### Thickness of a film with (11-20) faces and the mean nearest-neighbour distance of CdCN2 (R-3m)

Question: at which thickness of a film with (11-20) faces does the mean nearest-neighbour distance of CdCN2 (R-3m) reach 1.470 Å, within 0.001 Å? Answered by calculations with PBEsol in the unnamed plane-wave code. Runs can be made only at 5.3, 8.8, 12.3 and 15.9 Å.

First result, at 8.8 Å, is 1.488 Å.

The value is too high. One run does not give the direction, so a second run follows at 5.3 Å: 1.470 Å. This is close enough to the target, and the search ends here after two runs.